### Picking a crystal by its band gap from crystals that contain chlorine

Which of 10 crystals that contain chlorine has a band gap of 0.99 eV, within 0.10 eV? The band gap is calculated with PBEsol in GPAW 26.7.0, one candidate at a time. The formation energy of each candidate is known from earlier calculations:

| candidate | structure | formation energy (eV/atom) |
|---|---|---|
| Cs2NaCl3 | P-3m1 | -1.9219 |
| CsNiCl3 | P6_3/mmc | -1.2754 |
| CsTiCl3 | cubic perovskite | -1.7063 |
| Fe2AsCl | P-6m2 | 0.0588 |
| CsSr2AsCl2 | P-6m2 | -1.7109 |
| Cs4Pb4BrCl11 | Pm | -1.5538 |
| MnCuCl4 | Cmmm | -0.8161 |
| Rb4TiPtCl12 | P-3m1 | -1.5779 |
| MgZnAsCl | P3m1 | -0.4873 |
| AgAuCl2 | R-3m | -0.1049 |

Guide for the choice: in earlier results for crystals that contain chlorine, the band gap was mostly smaller where the formation energy was higher.

First run: MgZnAsCl, giving 0.00 eV. The value falls short of the target, so the next candidate has a lower formation energy. MnCuCl4, at -0.8161 eV/atom, gives 0.00 eV. The result is below the target. We move to a lower formation energy and take CsNiCl3 (-1.2754 eV/atom), which gives 0.96 eV. This is the crystal that was looked for. Total: three runs.